This section follows a search among 11 crystals of space group Cm for a maximum atomic spin moment of 2.1 μB, within 0.1 μB, in which the candidates are calculated one at a time with r2SCAN in the unnamed plane-wave code. Previous calculations have already established the mean nearest-neighbour distance of the candidates, and these values are listed here.

<table>
<tr><th>candidate</th><th>mean nearest-neighbour distance (Å)</th></tr>
<tr><td>HfTiV2O8</td><td>1.85</td></tr>
<tr><td>Ni2Pt3Ir5</td><td>2.62</td></tr>
<tr><td>Co3Rh2Ir</td><td>2.53</td></tr>
<tr><td>InCoAgSe3</td><td>2.47</td></tr>
<tr><td>MgCd2CoO4</td><td>2.03</td></tr>
<tr><td>TiNb2VO8</td><td>1.89</td></tr>
<tr><td>HfTiNbVO8</td><td>1.96</td></tr>
<tr><td>Li4Co3OF8</td><td>1.99</td></tr>
<tr><td>Ti3CrAlN5</td><td>2.04</td></tr>
<tr><td>CrPdPt3</td><td>2.75</td></tr>
<tr><td>TaV2MoO8</td><td>1.89</td></tr>
</table>

Among crystals of space group Cm, a larger mean nearest-neighbour distance has mostly gone together with a larger maximum atomic spin moment in earlier results. The search makes use of this tendency.

A first calculation, for TiNb2VO8, gives 1.5 μB.

To raise the result, a crystal with a larger mean nearest-neighbour distance is chosen, namely Ti3CrAlN5 at 2.04 Å, and it yields 2.1 μB.

This meets the target 2.1 μB within the tolerance, and the search among the crystals concludes after two runs.